The search varies the strain along [001] under uniaxial stress until the uniaxial stress of Ti2TaCrC4 (Cmmm) matches 5.1 GPa within 0.9 GPa, using PBE in GPAW. Only the settings -2, -1, +1 and +2 % are available for this search.

A first run at -1 % returns -4.8 GPa.

So far the result is too low, and more stretching needs more tensile stress. The next run therefore uses +1 % and yields 4.6 GPa.

This meets the target of 5.1 GPa within the tolerance, so no further run follows.